Screening crystals that contain bismuth by minimum direct gap

I searched 11 crystals that contain bismuth for a minimum direct gap of 1.92 eV, with a tolerance of 0.10 eV, calculating one candidate at a time with r2SCAN in GPAW 26.7.0. I took the crystal structures from an earlier relaxation with r2SCAN+D3(BJ) and did not relax them again. These are the candidates and their mean atomic mass, which I already had.

| candidate | structure | mean atomic mass (u) |
|---|---|---|
| Bi2Te3 | R-3m | 160.2 |
| Bi2S2ICl | Pmn2_1 | 107.4 |
| AgBiSCl2 | Cmcm | 84.0 |
| Bi2Se3 | R-3m | 131.0 |
| Bi2IClO2 | Pmn2_1 | 102.1 |
| LiBiSCl2 | Cmcm | 63.8 |
| CuBiSCl2 | Cmcm | 75.1 |
| BiSbTe2Se | P2/m | 133.0 |
| BiSbSe3 | R3m | 113.5 |
| BiF5 | P6_3/mmc | 50.7 |
| BiI | C2/m | 167.9 |

Among crystals that contain bismuth, a higher mean atomic mass has mostly gone with a smaller minimum direct gap in earlier results. I relied on that when picking candidates. The first candidate is BiSbSe3, and its minimum direct gap comes out as 0.37 eV. The value is too low, so BiF5 is tried next for its lower mean atomic mass of 50.7 u. It gives 2.96 eV. The straight line through the last two points hits the target around a mean atomic mass of 75.9 u. CuBiSCl2 is closest among the rest, with 75.1 u, and gives 0.79 eV. A straight line through the last two results puts the target at a mean atomic mass of about 62.4 u. Of the candidates left, LiBiSCl2 comes nearest with 63.8 u, and it gives 2.80 eV. So the search ends without a result this time. Given what I've computed and the rule I followed, a mean atomic mass between 63.8 u and 75.1 u is what I'd need, but there's no untried candidate left in that range. The value that came closest was that of LiBiSCl2, 2.80 eV, and that was after four runs.